Determination of the biaxial strain in the (0001) plane at which B2SbAs (P3m1) attains a specified mean nearest-neighbour distance

The task is to find the biaxial strain in the (0001) plane at which B2SbAs (P3m1) has a mean nearest-neighbour distance of 2.1185 Å, to within 0.0020 Å. The answer is sought through PBE calculations in VASP. Only the settings -2.4, -1.6, -0.8 and 0 % may be used for the runs.

Starting at 0 %, one obtains 2.1393 Å. It is known that stretching a crystal usually moves its atoms apart. With the current value too high, the appropriate next setting is therefore -0.8 %, giving 2.1308 Å.

The straight line through the two most recent results meets the target at about -1.96 %. The nearest possible setting is -1.6 %, and it gives 2.1224 Å. The previous step moved towards the target without reaching it. Continuing to -2.4 % yields 2.1139 Å. No available setting meets the target. Settings -2.4 % and -1.6 % are adjacent and bracket 2.1185 Å, yet both miss it by more than the tolerance. The nearer result, 2.1224 Å, comes from -1.6 %, and a straight line between the two results crosses the target at roughly -1.97 %.